# Searching among crystals that contain selenium for a crystal with a chosen band gap

This search looks among 12 crystals that contain selenium for a band gap of 0.691 eV within 0.100 eV. Each candidate is calculated in turn with HSE06@PBE in GPAW. The crystal structures used here had been relaxed beforehand with PBEsol.

The table gives the known mean atomic mass of every candidate.

| candidate | structure | mean atomic mass (u) |
|---|---|---|
| ZnIn2Se4 | Aem2 | 87 |
| ZnHgTeSe | P2 | 118 |
| Y2SeO2 | P-3m1 | 58 |
| Sn6SeS5 | P-3m1 | 79 |
| Mg5HgTe3Se2S | Cm | 75 |
| Zn2SeS | I-42m | 60 |
| Li2H2SeO5 | P2_1 | 17 |
| ZnCdHgSe3 | C222_1 | 103 |
| Pb6Te2SeS3 | C2/m | 139 |
| Al2Ga2Bi2Se9 | Pbam | 88 |
| Ca2TeSe | R3m | 72 |
| MgHgSe2 | R3m | 96 |

Guiding the choice is a rule from earlier results for crystals that contain selenium: as mean atomic mass rises, band gap mostly falls.

The first candidate is Al2Ga2Bi2Se9, with a band gap of 1.325 eV. Since the result is above the target, ZnCdHgSe3 is chosen next for its higher mean atomic mass of 103 u. Its result is 1.023 eV. Joining the last two results by a straight line gives a mean atomic mass of about 119 u. ZnHgTeSe, with 118 u, is nearest among those left and yields 0.601 eV. Being within the tolerance, this crystal concludes the search.